Tuning the density of Zr3HfO8 (P-4m2) by share of Zr replaced by Ti

At which share of Zr replaced by Ti does the density of Zr3HfO8 (P-4m2) reach 6.97 g/cm³, within 0.05 g/cm³? PBE calculations in VASP 6.6.1 are used to find out. Only 0, 33.3, 66.7 and 100 % can be used as settings for the runs.

The first run, at 66.7 %, gives 6.34 g/cm³. The value is too low, but a single point gives no direction. At 0 % the result is 7.00 g/cm³. The tolerance is met, and the search concludes. Interpolation between the runs puts the exact value of 6.97 g/cm³ at about 3.0 %.